**Searching for a wanted density across crystals of space group Amm2 that contain nitrogen**

The task is to pick, from 10 crystals of space group Amm2 that contain nitrogen, a crystal whose density is 11.95 g/cm³, give or take 0.30 g/cm³. Each candidate is calculated in turn with PBEsol, using VASP. Before we start, it helps to look at the known mean atomic mass of each candidate, listed below.

| candidate | mean atomic mass (u) |
|---|---|
| Ta2WN3 | 98 |
| ZrTaNbN3 | 68 |
| Ga4SbN3 | 55 |
| Sc2AlIn3N6 | 45 |
| Ti2NbCN2 | 38 |
| Ta3V2N5 | 71 |
| ZrHf3CN | 109 |
| Ga4AsN3 | 49 |
| AlGa2BN4 | 29 |
| Ga4PN3 | 44 |

Earlier calculations on crystals of space group Amm2 that contain nitrogen show a trend that guides our choice: crystals of this kind with a higher mean atomic mass mostly have a higher density. We start with Ta2WN3, whose density comes out as 15.56 g/cm³. Since the value exceeds the target, the next candidate should have a lower mean atomic mass. The calculation for Ta3V2N5, whose mean atomic mass is 71 u, gives 12.09 g/cm³. We can stop here: this crystal meets the target of 11.95 g/cm³.